Search for the biaxial strain in the (110) plane that gives WSnO4 (P4/mmm) a target density

At which biaxial strain in the (110) plane does WSnO4 (P4/mmm) have a density of 9.28 g/cm³? A deviation of up to 0.04 g/cm³ is accepted. The search uses PBE calculations run in CP2K. The set of accessible settings is limited to -2.4, -1.2, 0, +1.2 and +2.4 %.

A first run at +2.4 % gives 8.91 g/cm³.

Status: the value is too low. Known relation: stretching a crystal usually lowers its density. Next setting: 0 %. Result: 9.28 g/cm³. This lies within the tolerance. The search ends after two runs.